## Setting the Fermi velocity of LaTe (rock salt) by pressure

We need the pressure that brings the Fermi velocity of LaTe (rock salt) to 6.738 ×10⁵ m/s, within 0.030 ×10⁵ m/s. Runs are made with PBE in VASP. The run grid is fixed at 0, 1.5, 3 and 4.5 GPa. Points between these settings cannot be run.

We begin at 0 GPa and get 6.165 ×10⁵ m/s.
Too low on the first run, which used an end setting. The remaining settings all lie on one side. Next: 3 GPa. Result: 6.558 ×10⁵ m/s.
A straight line through the last two runs reaches the target at about 4.4 GPa. The nearest available setting is 4.5 GPa. It gives 6.724 ×10⁵ m/s.
The result is close enough to 6.738 ×10⁵ m/s. The search ends here, after three runs.